Which of 13 crystals of space group P-6m2 has a longitudinal speed of sound of 5.88 km/s, within 0.20 km/s? The longitudinal speed of sound is calculated for one candidate at a time with PET-OMAD-S in UPET.

Each candidate's mean atomic mass, known in advance, is given below.

| candidate | mean atomic mass (u) |
|---|---|
| NiCu3 | 62 |
| Cs2GeCS | 77 |
| BaNaAs | 78 |
| WMo2C3 | 69 |
| TiNb4AlC2 | 59 |
| In2Ag3Au3 | 143 |
| TaNb3N4 | 64 |
| InAu2Sn | 157 |
| TiAlWC | 68 |
| Sc7GaN8 | 31 |
| NbMo2CN2 | 54 |
| W3MoN4 | 88 |
| In2SbP3 | 74 |

The choice is guided by earlier results for crystals of space group P-6m2, in which the longitudinal speed of sound is mostly lower where the mean atomic mass is higher.

Starting with TiAlWC, the result is 6.09 km/s. To lower the result, WMo2C3, with a higher mean atomic mass of 69 u, is calculated next: 7.57 km/s. Contrary to the rule of thumb, WMo2C3 departs further from the target, showing that mean atomic mass does not decide alone. To lower the result, W3MoN4, with a higher mean atomic mass of 88 u, is calculated next: 5.91 km/s. This meets the target of 5.88 km/s within the tolerance, so the crystal is the one looked for.